# Screening crystals that contain germanium by maximum zone-centre phonon frequency without LO shift

One of 14 crystals that contain germanium is to be found whose maximum zone-centre phonon frequency without LO shift is 919.61 cm⁻¹, to within 30.00 cm⁻¹. SevenNet-0 calculations in SevenNet 0.13.0 treat one candidate at a time. Known beforehand is the mean atomic mass of every candidate:

```
candidate          mean atomic mass (u)
HfSi3Ge2N8 (C2)                    37.1
Co4GeAs (P-6m2)                    63.9
Si2Ge3Sn (I-4m2)                   65.5
Ta2NbGe6 (C222)                    99.0
In2SiGeO7 (Pm)                     40.2
ZrHfGe2O8 (C222)                   45.2
HfSiGeSnO8 (Imm2)                  43.8
Mg4SiGeO8 (P3m1)                   23.3
La4InGe4Sn (P4/m)                 108.0
Ni2Pt2SiGe3 (Pm)                   94.2
GePb4C3 (P-43m)                   117.2
Hf2GeO6 (P-3m1)                    58.4
PdRuGe (P4/nmm)                    93.4
GeBi2Te3S (Imm2)                  129.3
```

Since earlier results for crystals that contain germanium mostly pair a higher mean atomic mass with a lower maximum zone-centre phonon frequency without LO shift, the search is guided by the mean atomic mass.

The first candidate is Co4GeAs. Its maximum zone-centre phonon frequency without LO shift comes out as 248.69 cm⁻¹. Since the value is too low, the next candidate has a lower mean atomic mass: Mg4SiGeO8, with 23.3 u. Result: 922.46 cm⁻¹. This is the crystal sought, and the search stops here after two runs.